Out of 10 crystals of space group Amm2, the goal is one with an effective electron mass of 0.442 mₑ, within 0.040 mₑ. Candidates are calculated one after another with PBE in CP2K. Before these calculations, the structures had been relaxed with a different method, PBEsol. Here are the band gaps of the candidates, taken from calculations done before:

```
candidate,band gap (eV)
Ta3NbO10,2.7
Ba2HfTiO6,2.8
ZrHfPb2O6,2.2
KTi2BiO6,2.4
Al4SbAs2P,0.7
GePN3,0.8
ScNbPb2O6,2.6
KNaY4Cu2S8,0.8
ZrSnPb2O6,2.3
CsPbIBr2,1.6
```

Earlier results for crystals of space group Amm2 show that those with a larger band gap mostly have a larger effective electron mass. That is a useful guide when choosing the next candidate. The first candidate is Al4SbAs2P, and its effective electron mass comes out at 0.285 mₑ. We are below the target, so I chose GePN3, which has a larger band gap (0.8 eV). The calculation gives 0.444 mₑ. So this crystal is the one, found after two runs.